## Determination of the strain along [0001] under uniaxial stress that yields a target mean nearest-neighbour distance in Ca2Sc2As2C (P-6m2)

For Ca2Sc2As2C (P-6m2), the strain along [0001] under uniaxial stress is sought that yields a mean nearest-neighbour distance of 2.635 Å, with a tolerance of 0.002 Å. Answers are obtained from r2SCAN calculations carried out with VASP 6.6.1. The set of settings at which runs were possible comprises 0, +1.2, +2.4 and +3.6 % and no others.

An initial calculation at 0 % yields 2.602 Å. The value obtained so far is too low. Since stretching a crystal usually moves its atoms apart, the next run used +2.4 %, which gave 2.622 Å. The straight line through the preceding two runs meets the target at roughly +4.0 %. At the nearest available setting, +3.6 %, the result is 2.635 Å. The result agrees with the target of 2.635 Å within the tolerance, which concludes the search.